### Mean nearest-neighbour distance of Na9Ga4 (Cmcm) versus pressure: search for a target value

For Na9Ga4 (Cmcm), the pressure giving a mean nearest-neighbour distance of 2.8309 Å (within 0.0070 Å) is determined by r2SCAN calculations in the unnamed code. Calculations are available only at 0, 1, 2 and 3 GPa.

We start at 2 GPa and obtain 2.8142 Å.

Because pressure usually brings the atoms closer together, a value that is too low points to the next setting, 1 GPa. It gives 2.8487 Å.

The target of 2.8309 Å lies between the results for 1 GPa and 2 GPa, which are neighbouring settings, yet neither result is within tolerance. The search ends without a match. The nearest result, 2.8142 Å, comes from 2 GPa. Linear interpolation places the target at about 1.5 GPa.